The question is what strain along [110] under uniaxial stress brings the uniaxial stress of MgSc (CsCl type) to -0.549 GPa, give or take 0.100 GPa. It is settled by PBEsol calculations in GPAW. The choice is restricted to -1.6, -0.8, +0.8 and +1.6 %.

At +0.8 %, the first calculation gives 0.566 GPa.

So far the result is too high. It is known that more stretching needs more tensile stress. The search therefore moves to -0.8 %, which gives -0.546 GPa.

This is close enough, and the search ends.